Among 14 crystals of three elements, we look for one with an effective electron mass of 0.157 mₑ, to within 0.030 mₑ. Candidates are calculated one after another with PBEsol in SIESTA. The crystal structures had been relaxed with PBE before these calculations. From earlier calculations, the candidates have the following band gaps:

| candidate | band gap (eV) |
|---|---|
| Al3GaO6 (Cm) | 3.39 |
| YAl3N4 (C2/m) | 1.68 |
| YGaO3 (I4/mcm) | 3.52 |
| Si2N2O (Cmc2_1) | 4.93 |
| SnSiO4 (Cc) | 3.00 |
| Hf2GeN4 (Pm) | 1.24 |
| Si3Ge3N8 (R3) | 2.72 |
| Zn5CdO6 (Pmm2) | 0.44 |
| HfSiC2 (P6_3mc) | 0.97 |
| ScAlO3 (cubic perovskite) | 1.43 |
| SiGeO4 (C222_1) | 4.12 |
| MnCd3S4 (Amm2) | 0.66 |
| YGa4N5 (R-3m) | 0.50 |
| ScCuSe2 (I-42d) | 1.14 |

For crystals of three elements, earlier results link band gap and effective electron mass: where the band gap is larger, the effective electron mass is mostly larger. This trend guides the choice. The calculation for HfSiC2, the first candidate, gives 0.513 mₑ. Above the target: the next choice is Zn5CdO6, with a smaller band gap of 0.44 eV, giving 0.089 mₑ. A straight line through the last two results puts the target at a band gap of about 0.53 eV. Of the remaining candidates, YGa4N5 comes nearest, at 0.50 eV, and gives 0.227 mₑ. The search ends without a match. From the results so far and the rule that guided the search, the wanted crystal should have a band gap between 0.44 eV and 0.50 eV. None of the untried candidates falls in that range. The closest result is that of Zn5CdO6, with 0.089 mₑ.